Screening crystals that contain tin for a target formation energy

The study searches 13 crystals that contain tin for one with a formation energy of -0.3440 eV/atom, within 0.0200 eV/atom. We compute the formation energy for one candidate after another, using rVV10 in Quantum ESPRESSO 7.5.

The following table collects the volume per atom of the candidates, taken from earlier calculations.

| candidate | structure | volume per atom (Å³) |
|---|---|---|
| SnS | Pnma | 25.67 |
| GeSnSe2 | Pmn2_1 | 26.85 |
| Ge2SnPbSe4 | Pm | 27.21 |
| SnBiSbTe4 | R3m | 34.70 |
| MoSnS4 | P-6m2 | 20.66 |
| Sn2SeS3 | P3m1 | 24.22 |
| SnSb2Te4 | R-3m | 33.72 |
| GeSnSe2 | Pmc2_1 | 26.65 |
| ScSn2SbSe5 | P3m1 | 27.28 |
| SnBiSbSe4 | R3m | 28.84 |
| GeSnSeS | Pm | 25.47 |
| Ge2Sn2TeSe2S | Pm | 27.75 |
| GeSnTeSe | Pm | 29.65 |

Among crystals that contain tin, a larger volume per atom mostly goes with a higher formation energy, according to earlier results. The search uses this to pick the next candidate.

1. Our first calculation, on Ge2Sn2TeSe2S, returns -0.3148 eV/atom.
2. Since the value lies above the target, we choose a smaller volume per atom and calculate GeSnSe2 (Pmn2_1) (26.85 Å³), which gives -0.3562 eV/atom.

That matches the target of -0.3440 eV/atom, and the search stops after two runs.